The task: find the strain along [0001] under uniaxial stress that gives ZnTe (P6_422) a maximum zone-centre phonon frequency without LO shift of 183.6 cm⁻¹, within 0.6 cm⁻¹. We use r2SCAN in the unnamed code. The available runs use 0, +0.75, +1.5 and +2.25 %, and nothing lies in between.

At 0 %, the first calculation yields 190.4 cm⁻¹. The search starts at the end of the available range, but the value there is too high. As a result, every remaining candidate lies on one side, and +0.75 % comes next. It yields 187.8 cm⁻¹. A straight line through the last two runs reaches the target at about +1.96 %. The nearest available setting is +2.25 %, and it gives 182.3 cm⁻¹. Between +0.75 % and +2.25 % the value crosses the target, so we calculate at +1.5 % next and find 185.1 cm⁻¹. Neither +1.5 % nor +2.25 % reaches the target within the tolerance, although their results lie on either side of 183.6 cm⁻¹, and no setting exists between them. The search therefore reports +2.25 %, the closer of the two, with 182.3 cm⁻¹. Connecting the two results by a straight line gives about +1.90 % for the target.